Density among crystals of 5 elements

Here the target is a density of 5.74 g/cm³, within 0.06 g/cm³. There are 13 crystals of 5 elements to choose from. We work through them one at a time with HSE06 in the unnamed code.

The mean atomic mass of each candidate is known in advance. Here it is.

```
candidate     structure  mean atomic mass (u)
Ba2Fe2H2Se2O     I4/mmm                 62.48
AlB2SbAsP            Cm                 46.04
CaCu2SnSe3S          Cm                 69.36
Ga2CuAgTeSe3         P1                 84.42
AlInCu2SeS3          P1                 55.51
ZnAu2SnSe3S          Cm                105.88
Al2B4Sb2AsP3         Cm                 42.38
CdCuAgSiS4          I-4                 55.02
AlGaCu2SeS3          P1                 49.87
CdCuAgSiTe4         I-4                102.79
Sr2ZnCu2S2O2     I4/mmm                 51.54
AlTlCu2SeS3          P1                 66.70
Ga2CuAgTe3Se         P1                 96.58
```

Among crystals of 5 elements, a higher mean atomic mass mostly goes with a higher density. We use this to choose the next candidate.

1. Our first choice is CaCu2SnSe3S. The calculation gives 4.58 g/cm³.
2. This is below the target. Next comes CdCuAgSiTe4, whose mean atomic mass is higher: 102.79 u. It gives 5.71 g/cm³.

The search ends here. This crystal is the one.